We look for the pressure that brings the lattice parameter a of Ru4SiGe (P-6m2) to 4.203 Å, allowing a deviation of 0.001 Å. The runs are MACE-MPA-0 calculations carried out in MACE. Here the available settings are 0, 2, 4 and 6 GPa, and results exist for no others.

A first calculation at 0 GPa yields 4.217 Å. The result up to now is too high. It is known that pressure usually shortens the lattice parameters, so the setting should be changed in that sense, and we therefore try 4 GPa, obtaining 4.203 Å. This meets the target of 4.203 Å within the tolerance, which ends the search.